**Finding the biaxial strain in the (100) plane that gives HfTi3O8 (Cm) the wanted in-plane stress**

Which biaxial strain in the (100) plane gives HfTi3O8 (Cm) an in-plane stress of 4.918 GPa, within 0.500 GPa? Calculations with PBEsol in GPAW will tell us. The runs available to us cover -2, -1, +1 and +2 %, and nothing in between.

At −2 %, the first calculation comes out at −5.311 GPa. With the value too low, and given that more stretching needs more tensile stress, the next setting to try is +1 %. It gives 2.590 GPa. A linear estimate from the last two runs points to about +1.9 %. Taking the nearest available setting, +2 %, we get 5.062 GPa. So we are within the tolerance of the target and can stop here.